MACE calculations with MACE-MPA-0 guide the search. The target is an in-plane stress of 1.699 GPa for Si5Ge5Pb2 (P3m1), within 0.200 GPa. We vary the biaxial strain in the (0001) plane. Our data set gives results at -1.6, -0.8, +0.8 and +1.6 % only.

At +0.8 % the calculation gives 0.903 GPa. Physics points the way here: more stretching needs more tensile stress. With the value too low, we pick +1.6 %. The result is 1.768 GPa. We are within the tolerance now, and the search stops after two runs.